Screening crystals of space group P3m1 for a target elastic constant C13

The search covers 12 crystals of space group P3m1. Sought: an elastic constant C13 of 262 GPa within 5 GPa, calculated with r2SCAN in the unnamed plane-wave code, one candidate per run. Earlier calculations give the following mean nearest-neighbour distance for the candidates.

| candidate | mean nearest-neighbour distance (Å) |
|---|---|
| TaWMoP3 | 2.4693 |
| TaWMoAs3 | 2.5629 |
| Si5Ge | 2.3619 |
| Al6SbAs5 | 2.4717 |
| Hg3TeSeS | 2.6667 |
| In6SbAs5 | 2.6568 |
| TaMoN | 2.1395 |
| AgRh2Ru | 2.6460 |
| CuAgRhIr | 2.6552 |
| HfMoN | 2.1634 |
| Pb6TeSe5 | 3.0346 |
| Ga6SbAs5 | 2.4639 |

For crystals of space group P3m1, mean nearest-neighbour distance and elastic constant C13 have mostly moved in opposite directions in earlier results: a larger mean nearest-neighbour distance, a lower elastic constant C13. Candidates are picked accordingly.

Starting with Pb6TeSe5, the elastic constant C13 comes out as 13 GPa. A smaller mean nearest-neighbour distance should raise the result. Candidate Si5Ge (2.3619 Å) gives 39 GPa. Since the value is below the target, TaMoN follows, with its smaller mean nearest-neighbour distance of 2.1395 Å. It gives 261 GPa. The target was 262 GPa, and this crystal meets it. Search stopped after three runs.